# A crystal with the wanted change in volume per atom among point defects in crystals that contain sulfur

Which of these 15 point defects in crystals that contain sulfur has a change in volume per atom of −2.423 %, within 0.200 %? I calculated the change in volume per atom one candidate at a time with PBE+D3(BJ) in VASP 6.6.1.

From earlier calculations, the distance to the site's neighbours of each candidate is already known:

```
candidate  crystal structure                                                              defect  mean distance to neighbours (Å)
Sn3SeS5                   Cm                                                              10% As                            2.707
NbMo3S8                 Pmm2                                           P-doped, cell of 24 atoms                            2.434
TaMoSe3S                P3m1                    8.33% Cl, +1% biaxial strain in the (0001) plane                            2.576
NiPS3                   C2/m                                          Bi-doped, cell of 30 atoms                            2.696
SnSeS                   P3m1                    25% P, +0.75% biaxial strain in the (0001) plane                            2.597
WMo2S6                    Cm                                           V-doped, cell of 27 atoms                            2.347
ZrS2               CdI2 type                                          Ga-doped, cell of 27 atoms                            2.499
InS                      R3m                                          Bi-doped, cell of 28 atoms                            2.838
WS2                 P6_3/mmc  As-doped, +3% biaxial strain in the (0001) plane, cell of 24 atoms                            2.547
ZrMoTeS3                P3m1                                          Hf-doped, cell of 24 atoms                            2.444
Mo2TeS3                 Imm2                                          Sb-doped, cell of 24 atoms                            2.781
Pd3P2S8                P-3m1                                                            11.1% In                            2.764
Hg3TeS2                   C2                                          As-doped, cell of 24 atoms                            2.537
PtTeS                   P3m1                                                            16.7% Sb                            2.652
GaInS2                   R3m                                                              25% Sb                            2.746
```

Among point defects in crystals that contain sulfur, a larger distance to the site's neighbours has mostly gone with a larger change in volume per atom in earlier results, so the search uses that as a guide.

Starting with SnSeS with 25% P, the calculated change in volume per atom is −6.975 %. That's too low, so next is a crystal with a larger distance to the site's neighbours: Bi-doped InS, at 2.838 Å. It gives 3.246 %. The last two results, joined by a straight line, point to a distance to the site's neighbours of about 2.704 Å. Among the candidates left, Sn3SeS5 with 10% As is nearest, with 2.707 Å, and gives −2.387 %. This result fits, so this crystal is the answer and the search ends.